From 9 crystals that contain arsenic, a crystal with an effective electron mass of 0.04 mₑ, within 0.01 mₑ, is to be found. Candidates are calculated singly with PBE in VASP.

The band gap of each candidate is known from earlier calculations and is listed below.

| candidate | structure | band gap (eV) |
|---|---|---|
| RbCdGeAs2 | P-1 | 0.7 |
| BaCd2AsP | P4mm | 0.3 |
| Al3GaInAs3P2 | Cm | 1.3 |
| AgHgAsS3 | Cc | 1.2 |
| Al4BiSb2As | I-42m | 0.6 |
| AlIn4AsP4 | Imm2 | 0.6 |
| AlIn3As2P2 | P1 | 0.5 |
| Al3InAs2P2 | Pm | 1.1 |
| Al3Ga4As7 | R3m | 0.6 |

Earlier results for crystals that contain arsenic show that those with a larger band gap mostly have a larger effective electron mass. This is used to guide the choice of candidates. Al4BiSb2As is calculated first, giving 0.06 mₑ. The result is too high. AlIn3As2P2, whose band gap is smaller at 0.5 eV, follows and gives 0.04 mₑ. This matches 0.04 mₑ within the tolerance, so the search is concluded with this crystal.